The aim is to locate the biaxial strain in the (001) plane for which the in-plane stress of B3AsN2 (I-4m2) comes to -6.4 GPa within 0.6 GPa, using PET-MAD-S 1.6 in UPET 0.3.1. Only -1.6, -0.8, +0.8 and +1.6 % are available as settings for the runs.

Starting at +0.8 %, the calculation yields 3.1 GPa. At this point the result is too high. We know that more stretching needs more tensile stress, so the search moves to -1.6 %, and that run gives -6.0 GPa. The result is within the tolerance, which ends the search after two runs.